# Selecting one of the crystals that contain hafnium by its band gap

Among 10 crystals that contain hafnium, I looked for one with a band gap of 3.43 eV (within 0.20 eV), calculating candidates one by one with LDA in Quantum ESPRESSO 7.5. The crystal structures had been relaxed with r2SCAN before these calculations.

The mean atomic mass of each candidate is already known and is listed below.

```
candidate,structure,mean atomic mass (u)
Hf2SiGeO8,I-4m2,48.8
Hf2N2O,P-1,80.2
HfO2,Pnma,70.2
Zr3HfN4,C2/m,63.5
HfSiO4,P2_1/c,45.1
HfTi3Si2Ge2,Pmmm,65.4
LiLaZrHfO6,I-4,51.2
ZrHf3O8,I-42m,62.9
ZrHf5N6,P-6m2,89.0
Ba2HfTiO6,P4mm,59.7
```

Among crystals that contain hafnium, a higher mean atomic mass has generally gone together with a smaller band gap in earlier results. The selection here is guided accordingly. The first candidate is LiLaZrHfO6, with a calculated band gap of 3.72 eV. Since the result is above the target, I chose a crystal with a higher mean atomic mass, namely ZrHf3O8 (62.9 u), which gave 4.41 eV. Contrary to the expected trend, ZrHf3O8 took the result further from the target. The mean atomic mass alone does not decide the outcome. Since the result is above the target, I chose a crystal with a higher mean atomic mass, namely HfO2 (70.2 u), which gave 3.34 eV. The result agrees with 3.43 eV, which identifies this crystal as the one sought.